**Tuning the minimum direct gap of ScAgO2 (P6_3/mmc) through the biaxial strain in the (0001) plane**

The aim is to find the biaxial strain in the (0001) plane at which ScAgO2 (P6_3/mmc) has a minimum direct gap of 2.720 eV, to within 0.005 eV. Each run uses PBEsol in FLEUR. Results can be obtained at -1, -0.5, 0, +0.5 and +1 %, but not at intermediate settings.

The first run, at 0 %, gives 2.697 eV. Since the value is too low and one run cannot indicate the direction, +0.5 % is tried next and gives 2.719 eV. This is within the tolerance, and the search ends.